We seek, among 8 crystals that contain germanium, a crystal whose reflectance at 589 nm is 56 % to within 2 %. Each candidate is calculated in turn using r2SCAN in VASP.

The table lists the band gap of every candidate, taken from earlier calculations.

```
candidate,band gap (eV)
TiCoGe (P-62m),0.00
GeO2 (Pbca),2.82
GeSnO4 (I-4),3.43
Sr2SiGeO6 (Pmma),1.70
NiIrGe2 (Pmc2_1),0.00
GeSiO3 (cubic perovskite),2.83
Cu2HgGeTe3S (Cm),0.00
TiGeO3 (cubic perovskite),2.38
```

The choice is guided by a trend seen in earlier results for crystals that contain germanium: a larger band gap mostly comes with a lower reflectance at 589 nm.

1. The first candidate is GeO2. Its reflectance at 589 nm comes out as 11 %.
2. The result is below target, so a smaller band gap is called for. TiCoGe has 0.00 eV and comes out at 56 %.

This is the required crystal. The search took two runs.